The aim was a pressure of 0.44 GPa for TlCl (CsCl type), within 0.06 GPa, by varying the biaxial strain in the plane normal to [001]. Calculations used PBE in the unnamed code. Only -3, -2.5, -2, -1.5, -1, -0.5, +0.5, +1, +1.5, +2, +2.5 and +3 % are available as settings for the runs.

The run at +0.5 % gives -0.15 GPa. The current result is too low. Because stretching a crystal lowers the pressure in it, the search moved to -0.5 %, which gave 0.15 GPa. A straight line through the last two runs reaches the target at about -1.47 %. The nearest available setting is -1.5 %, which gives 0.45 GPa. The result is close enough to 0.44 GPa, so no further runs were needed.

The table summarizes the runs described above in chronological order.

```
strain (%)  pressure (GPa)
0.5                  -0.15
-0.5                  0.15
-1.5                  0.45
```